Here is how I searched 12 crystals of space group P-4m2 that contain sulfur for a Debye temperature of 196.7 K, within 4.0 K. The runs used PBEsol in GPAW, one candidate at a time. From earlier calculations, the candidates have the following volumes per atom.

| candidate | volume per atom (Å³) |
|---|---|
| Cd2SeS | 26.3 |
| Mg3HgS4 | 23.3 |
| Mg2SeS | 24.3 |
| ZnBeS2 | 16.6 |
| CdZnS2 | 21.8 |
| Zn2TeS | 23.3 |
| MgHgS2 | 24.0 |
| AgGaS2 | 21.2 |
| CdHgS2 | 25.1 |
| ZnHgS2 | 22.2 |
| Hg2SeS | 27.3 |
| CuInS2 | 20.8 |

Among crystals of space group P-4m2 that contain sulfur, a larger volume per atom mostly goes with a lower Debye temperature. That guides the choice here.

First up was AgGaS2. The result was 261.5 K.

That is too high, so I picked a crystal with a larger volume per atom: Zn2TeS, at 23.3 Å³. It gave 271.2 K.

With Zn2TeS the result moved the wrong way. So volume per atom isn't the only factor. I continued from there. Since the value is too high, the next candidate should have a larger volume per atom. We chose Cd2SeS, with 26.3 Å³, and found 199.3 K.

That matches 196.7 K within the tolerance. This is the one. It took three runs.